The aim is the pressure giving RuPbP2 (R3m) a lattice parameter c of 20.790 Å, within 0.080 Å, found by PET-OMat-S calculations in UPET 0.3.1. The runs are restricted to 0, 2, 4, 6 and 8 GPa.

At 2 GPa the result is 20.603 Å. With the current value too low, the search moves to 0 GPa, because pressure usually shortens the lattice parameters. This setting gives 21.019 Å. The search finds no suitable setting. Results for 0 GPa and 2 GPa, which are neighbours, bracket 20.790 Å without either falling within the tolerance. Interpolating linearly between them gives about 1.1 GPa, while the closest actual setting is 2 GPa, at 20.603 Å.